A worked search through crystals of space group Cm that contain tin for a given mean nearest-neighbour distance

The question is which of 13 crystals of space group Cm that contain tin has a mean nearest-neighbour distance of 2.564 Å, within 0.020 Å. It is answered by calculating the mean nearest-neighbour distance of the candidates one by one, with PBEsol in SIESTA 5.4.2.

For all candidates, the mean atomic mass is known in advance. It is given in the table below.

| candidate | mean atomic mass (u) |
|---|---|
| InCuSn | 99.03 |
| InNiSn | 97.41 |
| Si2Ge4Sn3C | 71.48 |
| Ge3Sn2 | 91.06 |
| Ge4SnSe5 | 80.41 |
| Si3Sn2C3 | 44.71 |
| Ge4Sn3C3 | 68.27 |
| ZrSnPb2Se6 | 109.82 |
| Sn4Se3S5 | 72.67 |
| Ge2Sn2Se3S5 | 64.99 |
| Zr2SnPb3O9 | 71.12 |
| SiSn7 | 107.38 |
| HgSnPb2 | 183.42 |

The choice of candidates can be guided by earlier results for crystals of space group Cm that contain tin. In those, the mean nearest-neighbour distance was mostly larger when the mean atomic mass was higher.

A value of 2.354 Å is obtained for Si2Ge4Sn3C, the first candidate. The value is too low. The next candidate is therefore InNiSn, whose mean atomic mass of 97.41 u is higher, and 2.642 Å is found for it. From the last two results, a straight line suggests a mean atomic mass of about 90.39 u. The candidate closest to this is Ge3Sn2, with 91.06 u, and a value of 2.554 Å is found. The target, 2.564 Å, is met within the tolerance, so the search ends with this crystal after three runs.